We look for the strain along [11-20] under uniaxial stress that brings the volume per atom of NbS (NiAs type) to 15.555 Å³, with a tolerance of 0.008 Å³. Each run uses r2SCAN in VASP 6.6.1. You can run the calculation only at -2.25, -1.5, -0.75 and 0 %.

You start at 0 % and obtain 15.573 Å³. So far the result is too high. We know that stretching a crystal usually gives it more volume. This tells us which side to search, and the next run uses −1.5 %, which gives 15.493 Å³. Since the results at −1.5 % and 0 % bracket the target, you try −0.75 %, which lies between them, and get 15.532 Å³. The target of 15.555 Å³ lies between the results for −0.75 % and 0 %, which are neighbours among the available settings. Neither result falls within the tolerance, so the search ends without a match. The closest is 0 % with 15.573 Å³, and linear interpolation puts the target at about −0.33 %.